Searching films with (110) faces that contain oxygen for a target ionisation energy

Which of 9 films with (110) faces that contain oxygen has an ionisation energy of 9.5 eV, to within 0.1 eV? Calculations with PBE0@PBE in GPAW 26.7.0, one candidate at a time, answer this. Structures were not relaxed in these runs but taken from a prior relaxation with PBE.

Earlier calculations provide the band gap for every candidate, shown here.

| candidate | crystal structure | film | band gap (eV) |
|---|---|---|---|
| CaO(110) | rock salt | 3.4 Å | 4.4 |
| Y2Si2O7(110) | C2/m | 10.8 Å | 6.6 |
| LaNO4(110) | I4_1/amd | 10.0 Å | 6.1 |
| NbBO4(110) | I4_1/amd | 8.9 Å | 5.4 |
| MgO(110) | rock salt | 7.5 Å | 4.2 |
| Mg2SO(110) | P4/mmm | 19.4 Å | 5.1 |
| TaAlO4(110) | C2/m | 10.9 Å | 6.4 |
| Na2HgO2(110) | I4/mmm | 7.4 Å | 4.2 |
| HfSiO4(110) | I4_1/amd | 9.4 Å | 6.9 |

For films with (110) faces that contain oxygen, previous results suggest that the ionisation energy is usually higher when the band gap is larger. This steers the search.

1. We start with CaO(110), which gives 5.4 eV.
2. Since the value is too low, a crystal with a larger band gap comes next. That is Y2Si2O7(110), at 6.6 eV, and it yields 8.0 eV.
3. This is below the target, so we move to a crystal with a larger band gap, namely HfSiO4(110) (6.9 eV), which gives 9.6 eV.

This is the crystal in question, found after three runs.